Calculations (PBE0, PySCF) are used to find at which biaxial strain in the (10-10) plane the minimum direct gap of LiBr (NiAs type) equals 6.81 eV, to within 0.01 eV. Geometries: relaxed earlier with PBE. Only the settings -3, -2, -1 and 0 % are available for calculation.

Run 1, at 0 %: 6.75 eV. Since the first run, at the outermost setting, came out too low, the search is confined to the settings on one side of it. The next run, at -1 %, gave 6.81 eV. The target of 6.81 eV is met at -1 % (6.81 eV). Total: two runs.